## Share of Si replaced by Ge as a means to set the transverse speed of sound of Si (diamond)

This search seeks the share of Si replaced by Ge at which the transverse speed of sound of Si (diamond) equals 3.76 km/s within 0.10 km/s, computed with PET-OMat-S in UPET 0.3.1. The accessible settings are restricted to 0, 12.5, 50, 75 and 100 %.

At 75 %, the result is 3.29 km/s. This is too low, and one run does not show the direction, so a second run follows at 100 %. It gives 2.89 km/s. A straight line through the last two runs reaches the target at about 46 %. The nearest available setting, 50 %, gives 3.74 km/s. With this result within tolerance, the search for 3.76 km/s ends.

The table below lists every run in chronological order.

| share replaced (%) | transverse speed of sound (km/s) |
|---|---|
| 75 | 3.29 |
| 100 | 2.89 |
| 50 | 3.74 |